For PtAs2 (Pa-3), the question is which share of Pt replaced by Pd gives a density of 10.74 g/cm³ within 0.10 g/cm³. It is answered with PBEsol calculations, run in GPAW. Calculations can be run only at the settings 0, 25, 50, 75 and 100 %, so the answer has to be taken from among these values.

The search starts at 50 %, with a result of 9.30 g/cm³. This lies below the target. To see which way the value moves, a second run is made at 100 %, which gives 7.93 g/cm³. That step was in the wrong direction. The next run is at 25 %, on the opposite side, and yields 9.99 g/cm³. That step was in the right direction but too small, and the next run is at 0 %. It yields 10.68 g/cm³. The target, 10.74 g/cm³, is reached within the tolerance, so the search ends.